Using PBEsol in Quantum ESPRESSO, we search for the pressure that gives InN (wurtzite) a bulk modulus of 156 GPa, within 1 GPa. At settings other than 0, 1.5, 3 and 4.5 GPa, no runs could be done.

We start at 3 GPa, which gives 150 GPa.
Too low so far, and with only one run the direction is not known. A second run at 0 GPa gives 136 GPa.
From a straight line through the last two runs, the target should be reached near 4.3 GPa. The run at 4.5 GPa, the nearest available setting, gives 156 GPa.
This meets the target within the tolerance, which ended the search.

The runs described so far are summarised below in the order in which they were made.

| pressure (GPa) | bulk modulus (GPa) |
|---|---|
| 3 | 150 |
| 0 | 136 |
| 4.5 | 156 |